Calculations with LDA (SIESTA) were used to establish which biaxial strain in the (010) plane brings the minimum direct gap of Zn2Cd4Te5Se (Pmm2) to 0.45 eV, with a tolerance of 0.01 eV. Structural relaxation had been carried out separately with r2SCAN, prior to the calculations reported here. Only the settings 0, +0.8, +1.6 and +2.4 % were accessible in the calculations.

The search begins at 0 %, where the result is 0.54 eV. Here the opening run sat at a limit of the range and came out too high. The search therefore turns to the remaining side, where +1.6 % gives 0.36 eV. Joining the last two runs by a straight line gives an estimate of about +0.80 %, and the closest setting that can be used, +0.8 %, gives 0.45 eV. Since this is within the tolerance, no further runs are needed, and the search is complete after three runs.